Among 14 crystals that contain nitrogen, we look for one whose band gap equals 4.21 eV within 0.20 eV. VASP 6.6.1 calculates the band gap at the HSEsol level for one candidate at a time. We relax all structures with PBEsol before these calculations. The table below lists the known mean atomic mass of each candidate.

| candidate | structure | mean atomic mass (u) |
|---|---|---|
| MgSnN2 | R3m | 42.76 |
| Si2N2O | Cmc2_1 | 20.04 |
| ScAl4InN6 | Cm | 29.31 |
| YAl2Ga2InN6 | Cm | 40.10 |
| CaScTlN2 | R3m | 63.49 |
| Ge3Sn3N8 | Pm | 49.01 |
| Sc3AlInN5 | Imm2 | 34.67 |
| AlB2N3 | Cmc2_1 | 15.10 |
| Hf3Si3N8 | P-6 | 52.27 |
| In2SbN | P-4m2 | 91.35 |
| Sc2AlGa3N6 | P3m1 | 34.18 |
| ScGaN2 | P3m1 | 35.67 |
| SrCuN | P6_3/mmc | 55.06 |
| GaIn3N4 | P-43m | 58.78 |

Within crystals that contain nitrogen, a higher mean atomic mass mostly means a smaller band gap, as earlier results show. This trend steers the selection. The first calculation, for SrCuN, returns a band gap of 0.60 eV. Below target. Next comes Si2N2O, with a lower mean atomic mass (20.04 u), and the result is 6.47 eV. A straight line through the last two results puts the target at a mean atomic mass of about 33.52 u. The closest remaining candidate is Sc2AlGa3N6, at 34.18 u, and it gives 2.55 eV. The linear estimate from the last two results points to a mean atomic mass near 28.19 u. We take ScAl4InN6 (29.31 u), the nearest of those left, and get 4.13 eV. That result matches the target within the tolerance, and this crystal is the one the search looks for.